We determine at what biaxial strain in the (11-20) plane the band gap of Ga2O3 (R-3c) comes to 4.03 eV within a tolerance of 0.01 eV. The calculations are carried out with HSE06@PBE in GPAW. Before these calculations, the crystal structures had been relaxed with PBE. Runs are available at -1.5, -1, -0.5 and 0 % and at no other setting.

The search opens with a run at 0 %, which gives 3.97 eV.

With the first run placed at the outermost setting and its result below the target, every remaining candidate lies on one side. The next step is -0.5 %, and it gives 4.03 eV.

This lies within the tolerance around the target of 4.03 eV, so the search ends here after two runs.